This search asks at which strain along [010] under uniaxial stress the volume per atom of MgZnSiO4 (Imma) reaches 9.515 Å³, within 0.010 Å³. PBEsol calculations in VASP 6.6.1 answer it. The data set contains runs at -2.4, -1.2, 0, +1.2 and +2.4 % only.

At 0 %, the first calculation yields 9.561 Å³. The value so far is too high. Since stretching a crystal usually gives it more volume, the search moves to -1.2 %, which gives 9.513 Å³. That matches the target of 9.515 Å³ within the tolerance, and the search ends after two runs.